The task is to find, among 9 crystals that contain oxygen, one with a band gap of 3.8 eV, within 0.1 eV. Candidates are calculated one after another with mBJ in VASP 6.6.1. The atomic positions and cell shapes had already been relaxed with PBE, not with the method used for these calculations.

The mean atomic mass of each candidate is already known and is listed below.

```
candidate	structure	mean atomic mass (u)
SnSiO4	I4_1md	35.13
ScGaO3	R32	32.54
NaCrO2	C2/m	26.75
La3Ge2N3O4	Immm	55.67
Y2ScAlO6	P4/mmm	34.57
ZnTeO4	Pnma	42.83
TiGeO4	Cmmm	30.75
MgSiO3	C2/m	20.08
Zn2Ga2CdGeO8	Cm	41.66
```

We can use a trend from earlier results for crystals that contain oxygen: those with a higher mean atomic mass mostly show a smaller band gap.

We start with MgSiO3, which gives 6.2 eV. This is too high, so we move to a crystal with a higher mean atomic mass: SnSiO4, with 35.13 u. It gives 3.8 eV. The result is within the tolerance, so this is the crystal we were looking for.